# Screening crystals that contain titanium for one particular density

Here are 12 crystals that contain titanium. We want one whose density comes to 4.09 g/cm³, within 0.10 g/cm³. Candidates are calculated one after another with rev-vdW-DF2 in VASP 6.6.1. We already know the mean atomic mass of all candidates. Here it is:

| candidate | structure | mean atomic mass (u) |
|---|---|---|
| Ti4CN2 | I-4m2 | 33 |
| TiAl3O6 | R3 | 22 |
| Ti2WMoS8 | P3m1 | 53 |
| ZrTiSn2Se4S4 | P3m1 | 68 |
| TiGa | CsCl type | 59 |
| TiSe2 | Pa-3 | 69 |
| TiPtSe2S2 | P-3m1 | 78 |
| TiMoTeSe3 | P2_1/m | 85 |
| TiWMo2Se8 | Pmm2 | 88 |
| TiTaCN | R3m | 64 |
| TiSe2 | CdI2 type | 69 |
| TiGaNi2 | Heusler | 59 |

For crystals that contain titanium, the mean atomic mass and the density tend to rise together. Earlier results show that a higher mean atomic mass mostly means a higher density. The search follows that hint. The search opens with TiGaNi2. Its density is 7.79 g/cm³. This is above the target. A candidate with a lower mean atomic mass should help, and TiAl3O6 has one, at 22 u. Its result is 4.07 g/cm³. This crystal is the one the search was looking for.